Goal: a Debye temperature of 341.67 K, within 20.00 K, among 8 crystals of space group Cmmm. One candidate per run, calculated with PET-OMat-S in UPET 0.3.1. Known mean atomic mass for all candidates:

| candidate | mean atomic mass (u) |
|---|---|
| ZrTi2N3 | 38.2 |
| CrCu5 | 61.6 |
| ZrHfNb2N4 | 63.9 |
| ZrCr3N4 | 37.9 |
| Y3TiN4 | 46.3 |
| CoIr2Sn3 | 133.3 |
| TaNbO4 | 56.3 |
| LaCu2Pt3 | 141.9 |

Among crystals of space group Cmmm, earlier results show that a higher mean atomic mass mostly goes with a lower Debye temperature. This guides the choice of candidates.

Starting with ZrCr3N4, the result is 702.70 K. The result lies above the target, so the search moves to a higher mean atomic mass. CoIr2Sn3, at 133.3 u, gives 305.40 K. This is too low, so the next candidate has a lower mean atomic mass: CrCu5, with 61.6 u. It gives 351.25 K. This crystal is the one sought, and the search ends.